At which biaxial strain in the (11-20) plane does the transverse speed of sound of ZnSiN2 (R-3m) reach 4.61 km/s, within 0.04 km/s? Calculations with PBEsol in Quantum ESPRESSO 7.5 answer the question. Calculations are available only at -2, -1, 0, +1 and +2 %.

At +2 %, the first calculation gives 4.16 km/s. At the first setting, which lies at the edge of the range, the value was too low. The search continues on the only side left, with +1 %, and the result is 4.42 km/s. The last two runs, joined by a straight line, point to about +0.3 %. The nearest setting on offer is 0 %. It gives 4.63 km/s. Since the value is now within the tolerance, no further runs are needed. The search took three runs in all.